### On locating a prescribed minimum direct gap among crystals that contain potassium

The aim is to identify, among 13 crystals that contain potassium, one with a minimum direct gap of 1.3 eV within 0.1 eV. The candidates are calculated one after the other with PBEsol in CP2K. Relaxation of the crystal structures had been carried out with PBE before the present calculations were made.

Values of the mean atomic mass, known beforehand for every candidate, are collected in the following table.

| candidate | structure | mean atomic mass (u) |
|---|---|---|
| KLiTaNbO6 | R3 | 41.59 |
| K3NbO8 | I-42m | 28.18 |
| KInSe2 | I-42d | 77.97 |
| RbKMn2F6 | Fm-3m | 34.84 |
| KScSn2O6 | P4/mmm | 41.75 |
| KScHf2O6 | P4/mmm | 53.70 |
| KSn3P3 | Pnma | 69.74 |
| RbKAu6S4 | Cm | 119.55 |
| K2TaNbO6 | Pmm2 | 44.80 |
| KLuTi2O6 | Amm2 | 40.58 |
| KNaBr2F8 | I422 | 31.16 |
| KAlMo2O8 | P-3m1 | 32.16 |
| KZn4PO3 | P-6m2 | 42.18 |

Among crystals that contain potassium, earlier results indicate that the minimum direct gap is mostly smaller where the mean atomic mass is higher. The candidates are selected with this in mind.

The calculation is first performed for KNaBr2F8, yielding a minimum direct gap of 2.9 eV. A crystal with a higher mean atomic mass is needed because the last value is too high. The choice falls on KInSe2 (mean atomic mass 77.97 u), which gives 1.3 eV. The search is concluded with KInSe2, whose value of 1.3 eV satisfies the target of 1.3 eV.